At which biaxial strain in its plane does the minimum direct gap of Ga2SeS (single layer) reach 1.4 eV, within 0.1 eV? This question is answered by calculations with PBE+D3(BJ) in CP2K. Only the settings 0, +1.5, +3 and +4.5 % can be used in the calculations.

The first run, at 0 %, gives 2.3 eV.

An initial value above the target, obtained at the limit of the range, left settings on only one side to try. Next was +3 %: 1.7 eV.

A linear estimate from the last two runs places the target near +4.5 %. We therefore run at +4.5 %, the closest setting available, and obtain 1.4 eV.

This agrees with the target of 1.4 eV within the tolerance, which concludes the search after three runs.